Screening sheets that contain sulfur for a target electron affinity

This search covers 12 sheets that contain sulfur and targets an electron affinity of 5.0 eV within 0.1 eV. The electron affinity is calculated for each candidate in turn, with PBE in GPAW 26.7.0 with local orbitals. For each candidate, the band gap is already known from earlier calculations:

| candidate | band gap (eV) |
|---|---|
| Sn3TeSe3S2 | 0.17 |
| Bi4Te2Se3S | 0.83 |
| WMoS4 | 1.65 |
| Ga6TeSe3S2 | 1.96 |
| Zr4Se7S | 0.41 |
| Al6TeSe3S2 | 1.99 |
| Pb4S3O | 1.00 |
| GeS | 1.78 |
| Hf4Se7S | 0.56 |
| Sb4Te2Se3S | 0.52 |
| Pb4SO3 | 1.53 |
| In6TeSe3S2 | 1.48 |

Since earlier results for sheets that contain sulfur mostly pair a larger band gap with a smaller electron affinity, we choose candidates accordingly.

We start with Pb4S3O, which gives 2.7 eV. The value is too low, and Sn3TeSe3S2, having a smaller band gap of 0.17 eV, is therefore examined. It gives 5.1 eV. The search ends here, since this crystal is the one that matches 5.0 eV.